Finding the share of Li replaced by Na at which LiH (rock salt) reaches a given mean nearest-neighbour distance

Which share of Li replaced by Na gives LiH (rock salt) a mean nearest-neighbour distance of 2.3903 Å, to within 0.0200 Å? Calculations with PBEsol in Quantum ESPRESSO 7.5 are used to find out. Consider only 0, 25, 50, 75 and 100 %, since runs at any other setting are not possible here.

A first calculation at 0 % gives 1.9905 Å. The first value is too low, and it was obtained at an end of the range. Only one direction is left. Setting 50 % gives 2.2273 Å. The line through the two most recent results meets the target at roughly 84 %. Rounded to an available setting, this is 75 %, giving 2.3221 Å. A straight line through the last two runs reaches the target at about 93 %. The nearest available setting is 100 %, which gives 2.3975 Å. The result is within the tolerance of the target value, so no further run is needed. The search took four runs.